Finding the share of Se replaced by S that gives ZrHf2Se6 (single layer) a chosen mean nearest-neighbour distance

Goal: find the share of Se replaced by S at which the mean nearest-neighbour distance of ZrHf2Se6 (single layer) equals 2.529 Å to within 0.004 Å. Method: PBEsol calculations in VASP. The available settings are 0, 33.3, 66.7, 83.3 and 100 %. Values between them cannot be run.

The first run, at 33.3 %, gives 2.581 Å.

The result is too high, and one point does not give a direction. A second run at 0 % gives 2.655 Å.

A straight line through the last two runs reaches the target at about 57 %. The nearest available setting is 66.7 %, and it gives 2.553 Å.

A linear estimate from the last two runs puts the target near 82 %. We use the closest available setting, 83.3 %. It gives 2.539 Å.

The linear estimate from the last two runs is about 95 %. At 100 %, the nearest available setting, the result is 2.528 Å.

The result meets the target of 2.529 Å within the tolerance. The search stops here.